### Tuning the electron affinity of SiGe (zinc blende) by thickness of a hydrogen-capped film with (110) faces

We seek the thickness of a hydrogen-capped film with (110) faces that brings the electron affinity of SiGe (zinc blende) to 3.129 eV, within 0.040 eV, using HSE06@PBE calculations in GPAW. All structures were first relaxed with PBE. Only the settings 4, 9.9, 15.9 and 21.8 Å are available for calculation.

First result, at 4 Å, is 2.546 eV.

Since the first run already sat at an end of the range and came out too low, every remaining candidate lies on one side of it. Next: 9.9 Å. Result: 3.141 eV.

The target is 3.129 eV, and this result is within the tolerance. Total: two runs.